Which of 14 crystals of four elements has a Debye temperature of 377 K, within 20 K? To answer this, we run PET-OMat-S calculations in UPET, one candidate at a time. From earlier calculations, I already know the mean nearest-neighbour distance of every candidate:

| candidate | structure | mean nearest-neighbour distance (Å) |
|---|---|---|
| Cs4NbBiBr12 | R-3m | 2.937 |
| ZrHfTaN3 | P-3m1 | 2.241 |
| YHf3Mn3Ge6 | P6mm | 2.614 |
| CoPd2PtSi4 | Pm | 2.373 |
| Y2Sc4GaN7 | R3m | 2.287 |
| NiCuAu2Sn2 | Immm | 2.697 |
| Ni2CuAg3Sn2 | Amm2 | 2.741 |
| Ti2MnSnO6 | R3 | 1.969 |
| CaY2Te3Se | Pm | 2.999 |
| ZrHf2CN2 | P-3m1 | 2.295 |
| Ca2SnPI3 | P4/mmm | 3.094 |
| Cr3Al2WC2 | P3m1 | 2.162 |
| Eu2MnCrBi4 | Imm2 | 3.121 |
| CrOsW2O12 | Imm2 | 1.877 |

The choice follows a trend from earlier results. In crystals of four elements, the Debye temperature is mostly lower when the mean nearest-neighbour distance is larger. We start with YHf3Mn3Ge6, whose Debye temperature comes out at 319 K. With the result below the target, we turn to a smaller mean nearest-neighbour distance. The candidate CoPd2PtSi4 has a mean nearest-neighbour distance of 2.373 Å and gives 384 K. The result falls within the tolerance, so this is the crystal the search is after.